Here, PBE+D3(BJ) calculations in VASP locate the biaxial strain in the (100) plane that gives Sb2Se3 (Pnma) a band gap of 0.612 eV to within 0.030 eV. Runs are possible at -4.5, -3, -1.5 and 0 % only.

At -3 %, the first calculation gives 0.473 eV.

This is below the target. One run does not show which way to move, so a second run follows at -1.5 %. It gives 0.605 eV.

This meets the target of 0.612 eV within the tolerance, so no further run follows.